We have 10 crystals of four elements and want the one whose formation energy is -0.5353 eV/atom, give or take 0.1000 eV/atom. Each candidate is calculated separately with r2SCAN in VASP. Here are the mean nearest-neighbour distances of the candidates, taken from calculations done before:

```json
[
  {"candidate": "NiCu2Ag3Sn2", "structure": "R3m", "mean nearest-neighbour distance (Å)": 2.66},
  {"candidate": "Al2In3As3P2", "structure": "Cm", "mean nearest-neighbour distance (Å)": 2.45},
  {"candidate": "Al5GaAs2P4", "structure": "Cm", "mean nearest-neighbour distance (Å)": 2.38},
  {"candidate": "Hf2WMoO10", "structure": "Pm", "mean nearest-neighbour distance (Å)": 1.88},
  {"candidate": "InCuAgAu", "structure": "F-43m", "mean nearest-neighbour distance (Å)": 2.80},
  {"candidate": "Sr2MgWO6", "structure": "P4/mbm", "mean nearest-neighbour distance (Å)": 2.06},
  {"candidate": "TiNi8Si6Ge", "structure": "R3", "mean nearest-neighbour distance (Å)": 2.34},
  {"candidate": "NaScHf2O6", "structure": "Amm2", "mean nearest-neighbour distance (Å)": 2.03},
  {"candidate": "Cd3HgTe2S2", "structure": "P3m1", "mean nearest-neighbour distance (Å)": 2.63},
  {"candidate": "MgSnAsP", "structure": "I2_12_12_1", "mean nearest-neighbour distance (Å)": 2.56}
]
```

Earlier results for crystals of four elements show that those with a larger mean nearest-neighbour distance mostly have a higher formation energy. That is a useful guide when choosing the next candidate.

For NiCu2Ag3Sn2, the first one tried, the formation energy is 0.0897 eV/atom.

Too high. A smaller mean nearest-neighbour distance should help, so MgSnAsP is next, with a mean nearest-neighbour distance of 2.56 Å, and it gives -0.4131 eV/atom.

We are above the target, so I chose Al2In3As3P2, which has a smaller mean nearest-neighbour distance (2.45 Å). The calculation gives -0.4886 eV/atom.

So this crystal is the one, found after three runs.